Task: among 14 single layers, locate one whose electron affinity lies within 0.06 eV of 3.41 eV. Each candidate gets its own PBE0@PBE calculation in GPAW. We take structures that were relaxed beforehand with PBE, not with the method of these calculations.

Below, the table gives each candidate with its band gap from earlier calculations.

```
candidate   band gap (eV)
Bi2Te3                2.0
Hf2Se3S               2.1
Sb4Se5S               1.5
BiSbTeSe2             1.9
Bi4Se3O3              1.9
Bi2TeSe2              2.2
CdBr2                 5.1
Al2GaSe2S             3.5
MoTe2                 2.2
SnI2                  3.4
Hf3TeSe2S3            2.2
MoS2                  2.8
CaBr2                 7.3
BiSb5Se9              1.5
```

Among single layers, a larger band gap mostly goes with a smaller electron affinity, according to earlier results. The search uses this to pick candidates. We start with Bi2Te3 and get 4.09 eV. That is too high, so we move to a crystal with a larger band gap: SnI2, at 3.4 eV. It gives 3.40 eV. This crystal fits 3.41 eV, so the search closes after two runs.